### Strain along [001] under uniaxial stress needed to reach a target uniaxial stress in CoNiSi4 (P4/mmm)

For CoNiSi4 (P4/mmm), the question is which strain along [001] under uniaxial stress gives a uniaxial stress of 0.47 GPa, within 0.20 GPa. Calculations with PET-MAD-S 1.6, run in UPET, are used to answer it. Calculations are available only at the following settings: -1, -0.5, +0.5 and +1 %.

A first calculation at −0.5 % yields −1.11 GPa. The value so far is too low. Since more stretching needs more tensile stress, the next setting to try is +1 %, which gives 1.37 GPa. The last two results, joined by a straight line, reach the target at about +0.46 %. Taking the nearest available setting, +0.5 %, gives 0.55 GPa. This is within the tolerance, so the search ends here.